Searching crystals that contain indium for a wanted maximum zone-centre phonon frequency without LO shift

This search asks which of 11 crystals that contain indium reaches a maximum zone-centre phonon frequency without LO shift of 513.73 cm⁻¹, within 10.00 cm⁻¹. We use PET-OMat-S in UPET and calculate one candidate at a time. For each candidate, the mean nearest-neighbour distance is known from previous calculations. These values are collected here.

| candidate | structure | mean nearest-neighbour distance (Å) |
|---|---|---|
| AlIn2As3 | P-3m1 | 2.7703 |
| AlInB2Sb4 | Cm | 2.4282 |
| MnIn2FeCu4 | R-3m | 2.6439 |
| InCuSe2 | I-42d | 2.4960 |
| K2InAuI6 | P4/mmm | 3.1432 |
| GaIn2TlSb4 | Pm | 2.7961 |
| TiNbInC | P-6m2 | 2.3768 |
| TiGa2InSb4 | Pmm2 | 2.7334 |
| GaIn2Sb3 | P3m1 | 2.7834 |
| In3P2N | P3m1 | 2.3840 |
| Mg10InPb | P-62m | 3.1918 |

For crystals that contain indium, earlier results show that the mean nearest-neighbour distance and the maximum zone-centre phonon frequency without LO shift mostly move in opposite directions, so that a larger mean nearest-neighbour distance goes with a lower maximum zone-centre phonon frequency without LO shift. We used this trend to pick the next candidate. The calculation for InCuSe2, the first candidate, gives 197.37 cm⁻¹. That lies below the target, so we move to TiNbInC, which has a smaller mean nearest-neighbour distance of 2.3768 Å. The calculation gives 637.49 cm⁻¹. If the result changes linearly with the mean nearest-neighbour distance through the last two points, the target lies at about 2.4103 Å. We therefore take AlInB2Sb4, whose mean nearest-neighbour distance of 2.4282 Å is the closest left, and get 511.95 cm⁻¹. So this is the crystal that was sought, and the search ends at this point.